The goal is the thickness of a film with (11-20) faces at which Zn4TeSe2S (P3m1) has an electron affinity of 3.160 eV, to within 0.020 eV. Each run uses HSE06@PBE in GPAW. Before these calculations, each structure was relaxed with PBEsol. Runs are possible only at 4, 6, 8 and 10 Å.

We start at 8 Å and get 3.223 eV. The value is too high, and one point gives no direction. A second run at 4 Å gives 2.796 eV. Since the target falls between the values at 4 Å and 8 Å, 6 Å comes next. This gives 3.167 eV. This meets the target, 3.160 eV, within the tolerance. The search took three runs.